**Search of films with (11-20) faces for a given electron affinity**

Target: an electron affinity of 3.898 eV within 0.060 eV, among 13 films with (11-20) faces. Each candidate is calculated in turn with PBEsol in VASP.

The table lists the band gap of each candidate, as obtained in earlier calculations.

| candidate | crystal structure | film | band gap (eV) |
|---|---|---|---|
| Ga4InAs2P3(11-20) | R3m | 4.0 Å | 1.65 |
| LiInO2(11-20) | R-3m | 4.8 Å | 1.17 |
| GaAuTe2(11-20) | R3m | 4.4 Å | 1.46 |
| HfTeO(11-20) | P3m1 | 8.8 Å | 1.08 |
| La2ZnNiO6(11-20) | R-3 | 8.2 Å | 0.42 |
| CdHgTeSe(11-20) | P3m1 | 4.5 Å | 1.76 |
| Ge4SnTe4Se(11-20) | R3m | 4.2 Å | 0.53 |
| MgZn3HgS5(11-20) | R3m | 7.8 Å | 1.93 |
| LiNbO3(11-20) | R-3 | 10.4 Å | 3.71 |
| PdPtTe2(11-20) | R3m | 4.0 Å | 0.31 |
| K2SBr2O5(11-20) | – | 12 Å, S at the surface | 3.14 |
| Mg2Zn3Se2S3(11-20) | R3m | 3.9 Å | 2.92 |
| Cd4HgSe4S(11-20) | R3m | 8.6 Å | 1.18 |

The choice is guided by earlier results for films with (11-20) faces: where the band gap is larger, the electron affinity is mostly smaller.

The search starts with Ga4InAs2P3(11-20), whose electron affinity comes out as 3.753 eV.

This is too low, so a crystal with a smaller band gap comes next: GaAuTe2(11-20), with 1.46 eV. It gives 3.916 eV.

With the result inside the tolerance of the target, this crystal is the one sought. The search took two runs.